# A search for a set mean nearest-neighbour distance across crystals that contain sulfur

We search 8 crystals that contain sulfur for a mean nearest-neighbour distance of 2.7825 Å within 0.0100 Å, running r2SCAN+rVV10 in the unnamed plane-wave code on one candidate after another. Each candidate's mean atomic mass is already known and appears below.

```
candidate          mean atomic mass (u)
ZrSnTe2S2 (P-6m2)                  88.2
GeSb2Te2S2 (R3m)                   90.8
Mg2PbSe2S (P-3m1)                  74.3
Sb4Te2SeS3 (Pm)                    91.7
Pb3SeS2 (Immm)                    127.4
Ge2SeS (Pmc2_1)                    64.1
La4Te3S3 (R3m)                    103.5
Cd4Se3S (Pmmm)                     89.8
```

Earlier results for crystals that contain sulfur show that a higher mean atomic mass mostly goes with a larger mean nearest-neighbour distance. This guides the choice of the next candidate.

The first candidate is La4Te3S3, with a mean nearest-neighbour distance of 3.0276 Å.

That is too high, so the next candidate has a lower mean atomic mass: Mg2PbSe2S, at 74.3 u. It gives 2.7589 Å.

Below target. Next comes ZrSnTe2S2, with a higher mean atomic mass (88.2 u), and the result is 2.7824 Å.

This crystal fits the target of 2.7825 Å, and the search stops here.